### Finding the pressure that gives Te (C2/m) a set volume per atom

At which pressure does the volume per atom of Te (C2/m) come to 30.729 Å³, within 0.100 Å³? We find out with PBEsol in VASP. Only a fixed set of settings is available: 0, 0.5, 1 and 2 GPa.

We begin with 0 GPa. This gives 31.233 Å³.

Physics points the way here: pressure lowers the volume per atom. With the value too high, we pick 1 GPa. The result is 30.674 Å³. At 1 GPa we get 30.674 Å³. That meets the target, after two runs in total.